Among 10 crystals of space group P31m, we looked for a crystal whose effective electron mass came to 0.23 mₑ, to within 0.02 mₑ, running PBEsol in VASP for one candidate at a time. Here is the minimum direct gap for each candidate, as known from earlier calculations.

| candidate | minimum direct gap (eV) |
|---|---|
| Al2In3BN6 | 0.833 |
| AlGa3In2N6 | 1.231 |
| Cd3SeS2 | 0.830 |
| Sc2Al3InN6 | 2.946 |
| YSc3Ga3In2N9 | 1.993 |
| Sc2Ga3InN6 | 2.018 |
| ScAl2B3N6 | 3.572 |
| K3Nb3B2O12 | 2.390 |
| Cd6TeS5 | 0.878 |
| Al3GaB2P6 | 1.312 |

Earlier results for crystals of space group P31m showed that those with a larger minimum direct gap mostly had a larger effective electron mass. We used that to guide the choice.

The first candidate was K3Nb3B2O12, and its effective electron mass came out as 0.61 mₑ.

The value was too high. Next came Cd6TeS5, a crystal with a smaller minimum direct gap (0.878 eV), and it gave 0.10 mₑ.

Joining the last two results with a straight line, we put the target at a minimum direct gap of roughly 1.263 eV. We took AlGa3In2N6, the closest one left at 1.231 eV, and got 0.14 mₑ.

From the last two results, a straight line gave about 2.025 eV as the minimum direct gap to aim for. Among the remaining crystals Sc2Ga3InN6 was closest, at 2.018 eV, and it gave 0.22 mₑ.

That result met the target, and we were done after four runs.